At which strain along [11-20] under uniaxial stress does the density of TiTaNbN3 (P-6m2) reach 9.69 g/cm³, to within 0.01 g/cm³? Calculations with PET-OMat-S in UPET can answer that. Not every setting is open to calculation. Runs can be carried out at -1, 0, +1 and +2 % only.

At 0 %, the starting point, the result is 9.65 g/cm³.

It is well established that stretching a crystal usually lowers its density. Given that the current value is too low, -1 % is the natural next choice, and it yields 9.69 g/cm³.

At -1 %, with 9.69 g/cm³, the target of 9.69 g/cm³ is reached within the tolerance.